**Search for a target elastic constant C11 among crystals that contain silver**

Among 10 crystals that contain silver, we seek one with an elastic constant C11 of 207.4 GPa within 5.0 GPa. The elastic constant C11 is calculated for one candidate at a time with SevenNet-l3i5 in SevenNet 0.13.0. Previously calculated values of the volume per atom are available for all candidates and are reported in the table that follows.

| candidate | structure | volume per atom (Å³) |
|---|---|---|
| TiAg | CsCl type | 17.5 |
| Ag8O3F | P-3m1 | 15.0 |
| InAgTeS | R3m | 24.0 |
| Cu2AgSn | Heusler | 16.2 |
| AlGaAg2O4 | P-3m1 | 12.0 |
| Mn2Ag3Pd3 | I4mm | 16.2 |
| ZrAgSiAs | P4/nmm | 18.0 |
| InNiAg2Au | R3m | 17.7 |
| Al2CoAg | P4/mmm | 14.1 |
| MgZnAgSi | F-43m | 16.9 |

The choice of the next candidate is informed by earlier results for crystals that contain silver, in which the elastic constant C11 tends to be lower where the volume per atom is larger.

We begin with Mn2Ag3Pd3, for which the elastic constant C11 comes out as 134.8 GPa. With the result too low, AlGaAg2O4 is selected for its smaller volume per atom (12.0 Å³). Its calculated value is 237.0 GPa. A straight line through the last two results places the target at a volume per atom of about 13.2 Å³. Among the remaining candidates, Al2CoAg (14.1 Å³) comes closest and gives 205.9 GPa. This crystal is therefore the one sought, and the search ends after three runs.